The task is to identify, among 15 crystals that contain magnesium, a crystal whose minimum direct gap equals 1.096 eV within 0.200 eV. Calculations are performed with LDA in VASP 6.6.1 for one candidate at a time. All calculations start from crystal structures that had been relaxed beforehand with PBE. To guide the search, we use the mean atomic mass, which is known for each candidate and is shown below.

```
candidate         mean atomic mass (u)
CaMg2Bi2 (P-3m1)                 101.3
MgCr2O4 (Cmcm)                    27.5
MgZn5O6 (Cm)                      37.3
MgGeO3 (C2/m)                     29.0
MgSiN2 (Pna2_1)                   20.1
MgWO4 (I4_1/amd)                  45.4
MgZn3CdO5 (R3m)                   41.3
Mg2AsI (R3m)                      62.6
MgBe3O4 (P3m1)                    14.4
MgHfAl2O6 (R32)                   35.3
Mg2SiSnN4 (I-4)                   31.4
MgCO3 (R-3c)                      16.9
MgZnF4 (P-42_1m)                  27.6
MgSiO3 (R-3)                      20.1
MgZnSe2 (P6_3mc)                  61.9
```

Since earlier results for crystals that contain magnesium show a smaller minimum direct gap mostly accompanying a higher mean atomic mass, this relation serves as a guide in the search. The search starts with MgZn3CdO5, whose minimum direct gap is calculated to be 0.373 eV. To raise the value toward the target, a crystal with a lower mean atomic mass is chosen next: Mg2SiSnN4, at 31.4 u, which gives 2.305 eV. The straight line through the last two results hits the target near 37.6 u in mean atomic mass. Of the crystals left, MgZn5O6 is nearest, with 37.3 u. It comes out at 1.005 eV. The crystal therefore matches the target within the tolerance and is the one the search was looking for.